The question here is which of 9 crystals of space group Pnma has a density of 8.311 g/cm³, within 0.200 g/cm³. We calculate the density one candidate at a time, with MACE-MPA-0 in MACE 0.3.16.

For every candidate the mean atomic mass is known in advance, as shown here.

```
candidate  mean atomic mass (u)
MgHfO3                    50.16
BeAl2O4                   18.14
LiTaO3                    47.18
CsBaBr3                  101.99
SrHfO3                    62.82
TlAgTe                   146.62
AlHO2                     15.00
IrGe                     132.43
CaHfO3                    53.31
```

Previous results for crystals of space group Pnma show density mostly increasing with mean atomic mass, so the candidates are chosen with that in mind.

The first candidate is BeAl2O4, and its density comes out at 3.592 g/cm³. Too low, so we pick a candidate with a higher mean atomic mass. CsBaBr3 has 101.99 u and gives 3.867 g/cm³. Below target. Going to a higher mean atomic mass, we calculate TlAgTe (146.62 u) and get 8.276 g/cm³. That matches 8.311 g/cm³ within the tolerance, so this crystal is the one, found after three runs.